### Search for a target Debye temperature among crystals of three elements

This section looks for a Debye temperature of 195.2 K, to within 10.0 K, among 12 crystals of three elements. The Debye temperature of each candidate is computed separately with MACE-MPA-0 in MACE.

The following table gives each candidate with its volume per atom, taken from earlier calculations.

| candidate | volume per atom (Å³) |
|---|---|
| GaFe3O6 (R3) | 10.61 |
| VWO4 (P2_1/c) | 11.66 |
| MnPtAs (P4_2/mmc) | 18.38 |
| Cd2PI (R-3m) | 26.16 |
| CoCu2Ag (Pmmm) | 13.30 |
| Ga3InN4 (Cm) | 12.64 |
| Y2Si2O7 (P2_1/m) | 13.34 |
| CoMoSi (half-Heusler) | 14.32 |
| CuBiO2 (Pnma) | 15.03 |
| TaSi2C3 (P3m1) | 11.85 |
| VWO5 (Pmn2_1) | 13.52 |
| Al2CoPt (Imm2) | 13.16 |

Earlier results for crystals of three elements show that those with a larger volume per atom mostly have a lower Debye temperature. This trend guides the choice of candidates.

The search begins with CoCu2Ag. Its Debye temperature is 262.5 K. Above the target, the search moves to a larger volume per atom and takes CuBiO2 (15.03 Å³). This gives 198.6 K. The search ends with CuBiO2, whose value of 198.6 K meets the target after two runs.